Question: which of 11 crystals that contain zinc has a minimum direct gap of 3.64 eV, within 0.10 eV? The minimum direct gap is calculated for one candidate at a time, with r2SCAN in VASP 6.6.1.

From previous calculations, the mean nearest-neighbour distance of each candidate is listed below.

| candidate | mean nearest-neighbour distance (Å) |
|---|---|
| ZnCd3Te2Se2 (Amm2) | 2.630 |
| Mg5ZnO6 (P31m) | 1.966 |
| ZnBeS2 (I-42d) | 2.173 |
| MgZn7Se2S6 (P3m1) | 2.353 |
| K6ZnS4 (P6_3mc) | 2.819 |
| Zn2Al3InO8 (Cm) | 1.908 |
| Mg3Zn3Cd2S8 (Cmm2) | 2.402 |
| Zn7HgTe7Se (Pm) | 2.618 |
| Mg7ZnO8 (P2/m) | 2.095 |
| Na2Zn2O3 (P2_1/c) | 2.049 |
| Zn2BeS3 (Imm2) | 2.187 |

Among crystals that contain zinc, a larger mean nearest-neighbour distance mostly goes with a smaller minimum direct gap, according to earlier results. The choice follows this.

For Zn7HgTe7Se, taken first, the minimum direct gap is 1.00 eV. The result lies below the target. The next candidate therefore has a smaller mean nearest-neighbour distance: Mg5ZnO6, at 1.966 Å, which gives 3.67 eV. It meets the target of 3.64 eV. This is the crystal sought.